### Adjusting pressure to reach a specified minimum direct gap in CsPbHCO3 (P-6m2)

Which pressure gives CsPbHCO3 (P-6m2) a minimum direct gap of 1.40 eV, to within 0.01 eV? This is determined by calculations with r2SCAN in GPAW 26.7.0. The available settings are 0, 1.5, 3 and 4.5 GPa, and runs at any other setting are not possible.

Run 1, at 0 GPa: 1.48 eV.

Because the first run sat at the edge of the range and its value was too high, the search can only move in one direction. 3 GPa is next and yields 1.32 eV.

The last two results, joined by a straight line, reach the target at about 1.5 GPa. At 1.5 GPa, the nearest available setting, the result is 1.40 eV.

That meets the target of 1.40 eV. Search complete.